Which of these 10 crystals with the rock-salt structure has a mean nearest-neighbour distance of 2.05 Å, within 0.03 Å? To find out, we calculate the mean nearest-neighbour distance candidate by candidate, with SevenNet-0 in SevenNet.

Below, the candidates are listed with their mean atomic mass, which we know beforehand.

```
candidate	mean atomic mass (u)
ScSe	62.0
TbAs	116.9
LiF	13.0
InAs	94.9
ZnS	48.7
GaAs	72.3
LaP	84.9
AlAs	51.0
VN	32.5
WN	98.9
```

In earlier results for crystals with the rock-salt structure, crystals whose mean atomic mass is higher mostly have a mean nearest-neighbour distance that is larger. This gives us a reasonable order in which to try the candidates. Our starting candidate is InAs. Its mean nearest-neighbour distance turns out to be 2.88 Å. We are above the target, and a crystal with a lower mean atomic mass comes next: LiF, at 13.0 u. Its result is 2.04 Å. The result lies within the tolerance, which makes this the crystal sought. No further candidates need to be checked.